Which of 12 crystals of space group P6/mmm has a Young's modulus of 247.5 GPa, within 7.0 GPa? We calculate the Young's modulus with PET-OMat-S in UPET, one candidate at a time.

We already know the mean nearest-neighbour distance of each candidate from earlier calculations:

\begin{tabular}{lr}
\hline
candidate & mean nearest-neighbour distance (Å) \\
\hline
LuCo3Ag2 & 2.6130 \\
SrTiGa4 & 2.6895 \\
VCo6Ge6 & 2.4360 \\
LaYGa4Rh6 & 2.6335 \\
ZrCr3B2 & 2.2813 \\
WO3 & 1.9308 \\
DyLuIr6B4 & 2.3681 \\
ScNi3B2 & 2.2015 \\
ZrCo3P2 & 2.3613 \\
LiRu3Si2 & 2.5484 \\
YMn2Al3 & 2.6467 \\
PrMn3C2 & 2.2195 \\
\hline
\end{tabular}

Earlier results for crystals of space group P6/mmm show that those with a larger mean nearest-neighbour distance mostly have a lower Young's modulus. We use this to guide the choice.

We begin with LiRu3Si2 and get 108.8 GPa. This is too low, so we go to a crystal with a smaller mean nearest-neighbour distance. That is ScNi3B2, with 2.2015 Å. Its result is 276.7 GPa. From the last two results, a straight line points to a mean nearest-neighbour distance of roughly 2.2618 Å. We take ZrCr3B2, with 2.2813 Å, as the closest. It gives 239.3 GPa. A linear estimate through the last two points gives a mean nearest-neighbour distance of about 2.2638 Å. Among the remaining crystals, PrMn3C2 is nearest (2.2195 Å). We get 242.8 GPa. Target met: PrMn3C2 comes out at 242.8 GPa. In total we made four runs.